**Locating the wanted formation energy among crystals that contain selenium**

Goal: a formation energy of -0.907 eV/atom, within 0.040 eV/atom, among 12 crystals that contain selenium. One candidate per run, calculated with PBE+D3(BJ) in GPAW. The table lists the volume per atom for each candidate, taken from earlier calculations.

```
candidate,volume per atom (Å³)
LiTi3Se6 (P-3m1),19.328
Bi3SbTe3Se3 (Pm),30.209
VReSe2S2 (P3m1),17.431
Nb2W2TeSeS6 (Pm),19.154
Na4Ga4Se7S (P3m1),25.422
Ga7InSe7S (P3m1),24.872
In2SeS (R3m),27.497
Ta2SeS3 (P3m1),19.110
PSeS (C2/m),20.675
ZrSn4Se2S8 (P3m1),22.877
TaSe2 (CdI2 type),20.981
CdHgTeSe (Pmm2),31.747
```

In earlier results on crystals that contain selenium, volumes per atom and formation energies mostly rise together, a larger volume per atom going with a higher formation energy. The search relies on this.

Ta2SeS3 comes first and gives -1.075 eV/atom.

Next, with a larger volume per atom: TaSe2 (20.981 Å³), giving -0.799 eV/atom.

The linear estimate from the last two results is a volume per atom of about 20.249 Å³. The closest candidate left is PSeS, at 20.675 Å³, which gives -0.024 eV/atom.

The result for PSeS moved away from the target, against the rule of thumb, so volume per atom is not all that counts. The search continues. Since the value is too high, the next candidate is Nb2W2TeSeS6, whose volume per atom is smaller (19.154 Å³). Result: -0.919 eV/atom.

The search stops here, since this crystal matches -0.907 eV/atom.